We ask at which biaxial strain in the (0001) plane the density of GaIn3Se3S (P3m1) reaches 5.317 g/cm³, within 0.020 g/cm³. PBE+D3(BJ) calculations in GPAW 26.7.0 answer this. Calculations are available only at -4.5, -3, -1.5 and 0 %.

We start at 0 %. This gives 5.203 g/cm³. The current result is too low. It is known that stretching a crystal usually lowers its density. The search therefore moves to -1.5 %, which gives 5.315 g/cm³. This value is close enough to 5.317 g/cm³. The search is complete after two runs.